# Cu (fcc): mean nearest-neighbour distance against pressure

At what pressure does the mean nearest-neighbour distance of Cu (fcc) reach 2.5045 Å, within 0.0020 Å? To be settled by rSCAN calculations in GPAW 26.7.0. We are restricted to 0, 2.5, 5, 7.5 and 10 GPa. Any other setting cannot be run.

The first calculation, at 0 GPa, comes out at 2.5362 Å. As the value is too high and pressure usually brings the atoms closer together, the search moves to 5 GPa. This gives 2.5116 Å. A straight line through the last two runs reaches the target at about 6.4 GPa. Nearest available setting is 7.5 GPa, which gives 2.5006 Å. No setting meets the tolerance. 5 GPa and 7.5 GPa are neighbours and the target of 2.5045 Å lies between their results, but neither is close enough. Closest is 7.5 GPa, at 2.5006 Å. A straight line between the two reaches the target at about 6.6 GPa.